## Finding the pressure that gives La2ScAlO6 (P4/mmm) a chosen volume per atom

I tried to determine the pressure at which La2ScAlO6 (P4/mmm) reaches a volume per atom of 12.03 Å³, allowing a deviation of 0.03 Å³. All runs were done with SevenNet-l3i5 in SevenNet 0.13.0. I could only run the calculations at 0, 2.5, 5, 7.5 and 10 GPa.

The first calculation was at 0 GPa, and the result was 12.21 Å³.

The value so far was too high. Since pressure lowers the volume per atom, I moved to 2.5 GPa, which gave 12.05 Å³.

That is close enough to the target of 12.03 Å³, and the search ended after two runs.